## A crystal with a set change in volume per atom, sought among lead-doped crystals

Among 16 lead-doped crystals, we seek one with a change in volume per atom of 6.051 % (within 0.200 %). Candidates are calculated singly, with PET-OMAD-S in UPET, until one meets this. For each candidate, the distance to the site's neighbours is already known from previous calculations. These values are collected below.

| candidate | crystal structure | defect | mean distance to neighbours (Å) |
|---|---|---|---|
| GaSb | wurtzite | Pb-doped, cell of 36 atoms | 2.8761 |
| InAlN2 | P3m1 | Pb-doped, −0.75% biaxial strain in the (0001) plane, cell of 32 atoms | 2.1851 |
| Ta6In5 | P6_3/mmc | Pb-doped, cell of 44 atoms | 2.9789 |
| ScAlN2 | C2/m | Pb-doped, cell of 24 atoms | 2.3097 |
| InNi | P6/mmm | Pb-doped, cell of 36 atoms | 2.6213 |
| Zr5Ga3O | P6_3/mcm | Pb-doped, cell of 36 atoms | 2.8458 |
| Hf2Ti6CN7 | I4/mmm | Pb-doped, cell of 32 atoms | 2.3470 |
| Ni4Si3Ge | Pm | Pb-doped, cell of 32 atoms | 2.6249 |
| InAlSb2 | R3m | Pb-doped, cell of 28 atoms | 2.9417 |
| Al | P6_3/mmc | Pb-doped, +2% biaxial strain in the (0001) plane, cell of 36 atoms | 2.9874 |
| InPt7 | Fm-3m | Pb-doped, cell of 32 atoms | 2.8307 |
| Ti3Co3SiGe2 | P-6 | Pb-doped, cell of 27 atoms | 2.6450 |
| Li2CuP | P6_3/mmc | Pb-doped, cell of 32 atoms | 2.8687 |
| Ca3Rh4Sn13 | Pm-3n | Pb-doped, cell of 40 atoms | 3.3389 |
| ZrAl3 | I4/mmm | Pb-doped, cell of 40 atoms | 2.9641 |
| Sc6FeSb2 | P-62m | Pb-doped, cell of 27 atoms | 3.0274 |

Within lead-doped crystals, earlier calculations suggest that a larger distance to the site's neighbours usually comes with a smaller change in volume per atom. That tendency guides which candidate is tried next.

Starting with Pb-doped InNi, we obtain a change in volume per atom of 0.399 %. As the result lies below the target, the next choice is Pb-doped ScAlN2, with a smaller distance to the site's neighbours of 2.3097 Å. It gives 5.957 %. That matches the target, 6.051 %, and the search ends here.